We are looking for a crystal among 10 crystals of four elements whose formation energy is −3.113 eV/atom to within 0.100 eV/atom. The formation energy is calculated for one candidate after another, using SevenNet-0 in SevenNet.

Earlier calculations already give the mean nearest-neighbour distance of each candidate, as listed in the following table.

| candidate | structure | mean nearest-neighbour distance (Å) |
|---|---|---|
| Mn3Cu3Sb2P | P3m1 | 2.4958 |
| KSrZr2O6 | P4/mmm | 2.2760 |
| MgZn2SnO4 | C2/m | 2.1374 |
| Co2Ni3Pd3Ge8 | Pm | 2.4170 |
| MnFeNi3Pd3 | P-4m2 | 2.6027 |
| GaIn5As5P | Cm | 2.5634 |
| Ca2ScTaO6 | P4/mmm | 2.1236 |
| HfTa4NbN6 | Cm | 2.1828 |
| SrCaTa2O6 | I-42m | 2.1503 |
| Hf2Ti2NbN5 | R3m | 2.1828 |

Among crystals of four elements, earlier results show that the formation energy is mostly higher when the mean nearest-neighbour distance is larger. This guided which candidate we tried. The first candidate is Mn3Cu3Sb2P, and its formation energy comes out as 0.107 eV/atom. That lies above the target, so we move to Ca2ScTaO6, which has a smaller mean nearest-neighbour distance of 2.1236 Å. The calculation gives −3.098 eV/atom. So this is the crystal that was sought, and the search ends at this point.